Which biaxial strain in the (001) plane gives WSiO5 (Pm) a band gap of 2.496 eV? The tolerance is 0.005 eV. Runs with PBE in GPAW settle this. Relaxation of the structures was done separately, with PBEsol. Each run must use one of the settings 0, +0.5, +1 and +1.5 %.

The first run, at 0 %, gives 2.601 eV. The opening run used the extreme setting at one end. Its value lay above the target. The remaining candidates all lie on one side of it. Of these, +1 % comes next. It yields 2.534 eV.

A straight line through the two latest points reaches the target at roughly +1.57 %. The setting +1.5 % comes closest. The run there gives 2.496 eV. This value counts as a match for the target of 2.496 eV. The search ends here.